The aim is to find the biaxial strain in the (001) plane that brings the in-plane stress of HfTiPb2O6 (Pmm2) to -2.028 GPa within 0.200 GPa, using PET-MAD-S 1.6 calculations performed in UPET. The available runs are restricted to the settings -1, -0.5, +0.5 and +1 %.

Starting at -0.5 %, the calculation returns -1.133 GPa. As the current value is too high and more stretching needs more tensile stress, the search moves to -1 %. The result there is -2.106 GPa. This meets the target within the tolerance, and the search is concluded.